## Matching a set Fermi velocity for Tl (fcc) by varying the shear strain between [001] and [110]

The Fermi velocity of Tl (fcc) is calculated at several values of shear strain between [001] and [110] with PBEsol in GPAW 26.7.0, until it reaches 11.72 ×10⁵ m/s to within 0.01 ×10⁵ m/s. The settings open to calculation are limited to 0, +1.5, +3 and +4.5 %.

The search begins at 0 %, which gives 11.86 ×10⁵ m/s. A value above the target from the first run, taken at an end of the range, leaves only one direction open. Next in that direction is +1.5 %, with a result of 11.82 ×10⁵ m/s.

On a linear estimate from the two latest runs, the target lies near +5.3 %. The nearest setting is +4.5 %, giving 11.71 ×10⁵ m/s. This meets the target within the tolerance, so the search is complete after three runs.